For WSnO5 (Pmn2_1), the mean nearest-neighbour distance depends on the biaxial strain in the (010) plane. We look for the setting that gives 1.874 Å, within 0.001 Å, using r2SCAN in VASP 6.6.1. Not every setting can be computed. The runs are limited to -4.5, -3, -1.5 and 0 %.

The search begins at −4.5 %, and this run gives 1.856 Å. Here the result is too low. Since stretching a crystal usually moves its atoms apart, we can tell where to look rather than guess. The next run uses −1.5 %, and it yields 1.874 Å. That value is near enough to the target, so we stop after two runs.